I need the thickness of a film with (11-20) faces at which Mg3HgSe2S2 (P3m1) has a band gap of 2.206 eV, with a tolerance of 0.010 eV. To find it I ran LDA calculations in SIESTA at several settings. Before these calculations, all structures had been relaxed with r2SCAN. I can run the calculation at 4.1, 6.2, 8.3 and 10.4 Å and at no other setting.

A first calculation at 10.4 Å yields 1.890 eV. I began at one end of the available settings. The value was too low, so the only settings left to try were on one side, and I continued with 8.3 Å. It gave 2.179 eV. The direction was right, but the step was too short. The next run is at 6.2 Å, with 2.203 eV. This meets the target: at 6.2 Å the result is 2.203 eV. The search took three runs.

Below is a summary of each run mentioned so far, kept in the order they were made.

| thickness (Å) | band gap (eV) |
|---|---|
| 10.4 | 1.890 |
| 8.3 | 2.179 |
| 6.2 | 2.203 |